Out of 11 crystals that contain nitrogen, I wanted one whose effective hole mass came to 0.70 mₑ within 0.01 mₑ. I ran rSCAN calculations in VASP, one candidate after another.

Earlier calculations had given the band gap for every candidate, listed below.

| candidate | band gap (eV) |
|---|---|
| Y3Al2BN6 (P3m1) | 2.043 |
| ScIn2N3 (P3m1) | 1.032 |
| NaTaN2 (R-3m) | 1.597 |
| AlIn2N3 (P3m1) | 0.736 |
| RbTaN2 (R-3m) | 1.310 |
| ScAlIn2N4 (Pm) | 1.614 |
| HgSiPN (P3m1) | 0.341 |
| YScN2 (P4/mmm) | 0.419 |
| BN (wurtzite) | 5.741 |
| GaAlN2 (P3m1) | 3.421 |
| Ge3Sn3N8 (R-3m) | 0.930 |

Among crystals that contain nitrogen, earlier results showed band gap and effective hole mass mostly rising together: a larger band gap usually meant a larger effective hole mass. This guided the choice.

First I calculated ScIn2N3. Its effective hole mass was 0.50 mₑ. That was too low, so I took a crystal with a larger band gap next: ScAlIn2N4, with a band gap of 1.614 eV. It gave 0.55 mₑ. The last two points, on a straight line, pointed to a band gap of about 3.360 eV. Among the remaining crystals, GaAlN2 with 3.421 eV was closest. It gave 0.70 mₑ. Since that was close enough to 0.70 mₑ, this crystal was the one sought.